We want to find the strain along [0001] under uniaxial stress at which ZrTaNb2N4 (P-6m2) has a mean nearest-neighbour distance of 2.1917 Å, allowing a tolerance of 0.0020 Å. The calculations use PET-MAD-S 1.6 in UPET 0.3.1. The calculations are restricted to the following settings: -3, -1.5, 0, +1.5 and +3 %.

Starting at 0 %, we obtain 2.2067 Å. With the value too high, the choice of the next setting follows from the fact that stretching a crystal usually moves its atoms apart. Accordingly, −1.5 % is tried next, and it yields 2.1989 Å. From a straight line through the latest two values, the target falls at roughly −2.9 %. Running the nearest setting, −3 %, gives 2.1917 Å. This is within the tolerance of the target, so the search ends here.